## Finding the pressure that gives As3Se2S (P-3m1) a chosen density of states near the Fermi level

The task here is to find the pressure that brings the density of states near the Fermi level of As3Se2S (P-3m1) to 0.454 states/eV per atom, with a tolerance of 0.006 states/eV per atom. The answer comes from calculations with PBE+D3(BJ) using VASP. Calculations are available only at the following settings: 0, 5, 10, 15 and 20 GPa.

A first run at 0 GPa yields 0.552 states/eV per atom. Since the first run already sat at one end of the range of settings and its value was too high, the remaining candidates all lie on one side of it. Of these, 10 GPa comes next, and it gives 0.455 states/eV per atom. This is within the tolerance of the target, so the search ends here.